**Finding the share of S replaced by Se that gives ZnS (rock salt) a chosen density of states near the Fermi level**

The aim here is a density of states near the Fermi level of 0.281 states/eV per atom for ZnS (rock salt), to within 0.004 states/eV per atom, by adjusting the share of S replaced by Se. Each trial is a calculation with PBEsol in the unnamed plane-wave code. The calculations can only be carried out at a fixed set of settings, namely 0, 16.7, 50, 83.3 and 100 %.

A first calculation at 83.3 % yields 0.340 states/eV per atom. Since the result lies above the target and one run says nothing about the trend, a second run follows at 50 %. The result is 0.307 states/eV per atom. The last two points, joined by a straight line, suggest about 24 %. So the next run is at 16.7 %, the nearest setting, with a result of 0.280 states/eV per atom. This is close enough to the target of 0.281 states/eV per atom, so the search stops after three runs.